## Which of the crystals of four elements has the formation energy we want

Let's search 11 crystals of four elements for one whose formation energy comes to -1.85 eV/atom, within 0.10 eV/atom, calculating one candidate at a time with MACE-MPA-0 in MACE. From earlier calculations we already know the mean nearest-neighbour distance of each candidate:

```
candidate             mean nearest-neighbour distance (Å)
Mg4Te2SeS (Pm)                                       2.60
AlGaSbP (Pmm2)                                       2.47
AlGa3SbAs3 (Cm)                                      2.50
HfCd2SnO6 (P4/mmm)                                   2.17
Ba4Zr5PbO15 (P4/mmm)                                 2.30
Hg3TeSeS (P3m1)                                      2.70
Y2ScInN4 (Cm)                                        2.32
V2MnCoP2 (R3m)                                       2.32
Fe5CoNiPt (P4/mmm)                                   2.53
Ni3Cu2PdSn2 (Pn-3m)                                  2.63
Na2LaNdO4 (I-4m2)                                    2.42
```

Going by earlier results for crystals of four elements, those whose mean nearest-neighbour distance is larger mostly have a formation energy that is higher. That steers the next pick.

The first candidate is V2MnCoP2, and it gives -0.46 eV/atom.

The result exceeds the target, and the search turns to a smaller mean nearest-neighbour distance. The choice is HfCd2SnO6, at 2.17 Å, which yields -1.85 eV/atom.

That matches -1.85 eV/atom, so the search ends here after two runs.